We want to know the strain along [111] under uniaxial stress for which the volume per atom of Mg2Si (antifluorite) comes to 21.293 Å³ within 0.020 Å³. Calculations with PBEsol, carried out in GPAW, will tell us. For this task, the runs have been set up at 0, +0.8, +1.6 and +2.4 % and at no other settings.

As a starting point we take 0 %, and the result is 21.063 Å³. Our current result is too low, and we know that stretching a crystal usually gives it more volume. This tells us which side of the range to search, and the next run, with +0.8 %, gives 21.172 Å³. A linear estimate from the last two runs puts the target at roughly +1.69 %. The nearest setting available is +1.6 %, which gives 21.283 Å³. This result is within the tolerance, which completes the search.